**Search over biaxial strain in the (001) plane for a chosen in-plane stress of Cu3Au (Cu3Au type)**

Goal: an in-plane stress of 0.96 GPa for Cu3Au (Cu3Au type), within 0.20 GPa, by adjusting the biaxial strain in the (001) plane. All runs use r2SCAN in VASP. Only the following settings can be used for a run: -1.6, -0.8, +0.8 and +1.6 %.

My first run is at −0.8 % and gives −1.28 GPa. At this point the result was too low. It is known that more stretching needs more tensile stress, so the next run used +1.6 % and gave 1.99 GPa.

From the last two runs, a linear estimate gives roughly +0.84 %. I use +0.8 %, as close as the settings allow, and get 1.03 GPa. The value is within the tolerance, which completes the search in three runs.